Tuning the mean nearest-neighbour distance of Cu2HgSiSe4 (I-4) by pressure

This search looks for the pressure at which Cu2HgSiSe4 (I-4) has a mean nearest-neighbour distance of 2.402 Å, within 0.002 Å. Each run uses PET-OMat-S in UPET. Runs are available only at 0, 1, 2 and 4 GPa.

The first setting is 0 GPa. It gives 2.412 Å. The last result was too high. The next setting was chosen on the side indicated by a known effect. That effect is that pressure usually brings the atoms closer together. With 1 GPa, the value is 2.401 Å. This value lies close enough to the target of 2.402 Å. The search is complete.